A band gap of 1.12 eV, within 0.07 eV, is looked for among 15 crystals that contain gallium. Candidates are calculated singly with revPBE+D3(BJ) in VASP 6.6.1. The crystal structures had been relaxed with PBEsol before these calculations. The mean atomic mass is already known for each candidate and is listed below.

| candidate | structure | mean atomic mass (u) |
|---|---|---|
| AlGa2N3 | Pm | 34.74 |
| GaInO3 | C2/m | 46.51 |
| Al2Ga4As5N | Pm | 60.12 |
| LiLaGa3In3 | P-4m2 | 87.43 |
| AlGa2As2N | Pm | 55.05 |
| AlGa5As6 | P31m | 68.76 |
| GaAlAs2 | Cm | 61.64 |
| LiLaGa6 | P4/mmm | 70.52 |
| GaP | R-3m | 50.35 |
| CaLiGaAs2 | P3m1 | 53.32 |
| Ga4Sn3Pb | I-42m | 105.28 |
| Al5GaAs6 | P31m | 54.51 |
| Ga2SeS | Pmn2_1 | 62.62 |
| AlGa2InS6 | R3 | 47.36 |
| GaInP2 | P3m1 | 61.62 |

Earlier results for crystals that contain gallium show that those with a higher mean atomic mass mostly have a smaller band gap. This was used to guide the choice of candidates.

The search is started with GaP. Its band gap is found to be 0.85 eV. The result is below the target. GaInO3, whose mean atomic mass is lower (46.51 u), is calculated next, and 1.80 eV is obtained. Since the value is too high, a higher mean atomic mass is looked for. AlGa2InS6 (47.36 u) is chosen and gives 1.13 eV. Since the result lies within the tolerance of the target, the search among the crystals is ended here, after three runs.